This problem asks for the biaxial strain in the (001) plane that brings the volume per atom of Li2CuS2 (P-4m2) to 16.781 Å³, within 0.050 Å³. Each run is a PBE calculation in GPAW. Runs are possible at -3, -1.5, 0, +1.5 and +3 %, and at no intermediate or other setting.

A first run is made at 0 %. It gives 17.348 Å³. It is known that stretching a crystal usually gives it more volume. As the value so far is too high, the next setting lies on the side this indicates, and the run at −3 % gives 16.789 Å³. The result agrees with the target of 16.781 Å³ within the tolerance, so the search is complete after two runs.